The aim is to find, among 11 crystals that contain gallium, one with a maximum zone-centre phonon frequency without LO shift of 674.33 cm⁻¹ within 20.00 cm⁻¹. Candidates are calculated one after the other with r2SCAN+D3(BJ) in the unnamed plane-wave code. For each candidate, the volume per atom from earlier calculations is given in the table.

| candidate | volume per atom (Å³) |
|---|---|
| Ga2InN3 (I-4m2) | 12.6 |
| GaCuO2 (P6_3/mmc) | 10.8 |
| Al4GaP5 (R3m) | 20.2 |
| GaInN2 (R-3m) | 10.9 |
| GaS (P6_3/mmc) | 21.6 |
| GaPSe2S2 (C2) | 23.9 |
| GaAlN2 (P-4m2) | 10.8 |
| GaCuSe2 (I-42d) | 21.5 |
| GaInS3 (Cmc2_1) | 22.3 |
| Ba6GaN5 (P6_3/mcm) | 24.5 |
| Ga2TeSe (P-6m2) | 27.4 |

Earlier results for crystals that contain gallium show that those with a larger volume per atom mostly have a lower maximum zone-centre phonon frequency without LO shift. This trend guides the choice of candidates. A first calculation for GaCuO2 gives 776.89 cm⁻¹. The value is too high, so we turn to Ga2InN3, whose volume per atom is larger at 12.6 Å³. Its result is 669.53 cm⁻¹. This crystal meets the target of 674.33 cm⁻¹ within the tolerance, and the search stops.